Adjusting the volume per atom of In5As3P2 (R3m) by varying the biaxial strain in the (11-20) plane

At which biaxial strain in the (11-20) plane does the volume per atom of In5As3P2 (R3m) reach 27.60 Å³, within 0.04 Å³? This is answered by calculations with GFN1-xTB in tblite 0.8.0. The possible settings for a run are limited to -1.5, -0.75, 0, +0.75 and +1.5 %, so the answer has to be found among these values.

A first calculation at -1.5 % returns 27.02 Å³. The value so far is too low. Since stretching a crystal usually gives it more volume, the next run moves to -0.75 %, which gives 27.21 Å³. The last two runs, joined by a straight line, point to roughly +0.79 %. The closest setting that can be used is +0.75 %, and it yields 27.61 Å³. The deviation from the target is now within the tolerance. The search therefore ends after three runs.